### Which share of W replaced by Se brings the lattice parameter c of WO3 (R-3c) to a set value

At which share of W replaced by Se does WO3 (R-3c) have a lattice parameter c of 13.10 Å, within 0.05 Å? To find out, we run r2SCAN calculations in VASP at several settings. Here the available settings are 0, 25, 50, 75 and 100 %, and results exist for no others.

The search opens with a run at 0 %, which gives 13.19 Å. We started at one end of the available settings, and the value there is too high. Only the settings on the opposite side can help, so the next run uses 50 % and yields 12.68 Å. Because the target is enclosed by the runs at 0 % and 50 %, we try 25 % between them and find 12.93 Å. Since no further setting lies between 0 % and 25 %, and neither of their results is within the tolerance of the target, no setting satisfies the condition. The closest is 0 %, which gives 13.19 Å. Linear interpolation between the two results suggests that 13.10 Å would be met at about 9 %.